For 8 crystals of space group Aem2, the band gap is computed candidate by candidate with PBEsol in GPAW 26.7.0 until one reaches 1.16 eV within 0.05 eV.

From earlier calculations, the candidates have the following formation energies:

| candidate | formation energy (eV/atom) |
|---|---|
| CdGeAs2 | −0.026 |
| TiZnCu2Te4 | −0.205 |
| CdAg2GeSe4 | −0.256 |
| CdAg2SnSe4 | −0.228 |
| GaAgTe2 | −0.204 |
| ZnIn2Se4 | −0.556 |
| Mg2AlAgS4 | −1.075 |
| CdAg2SiSe4 | −0.312 |

For crystals of space group Aem2, a smaller band gap is mostly found together with a higher formation energy, according to earlier results. Candidates are chosen accordingly. The first calculation, for CdAg2SiSe4, yields 0.31 eV. The last value lies below the target. Moving to a lower formation energy, ZnIn2Se4 (−0.556 eV/atom) is calculated, and 0.85 eV is obtained. The value falls short of the target. Mg2AlAgS4, whose formation energy is lower at −1.075 eV/atom, is calculated next. It gives 1.55 eV. We find no crystal that meets the criterion. The expected formation energy lies between −1.075 eV/atom and −0.556 eV/atom, as inferred from the computed values and the rule used to select candidates. None of the candidates not yet computed has a formation energy in that range. The closest computed value, 0.85 eV, belongs to ZnIn2Se4.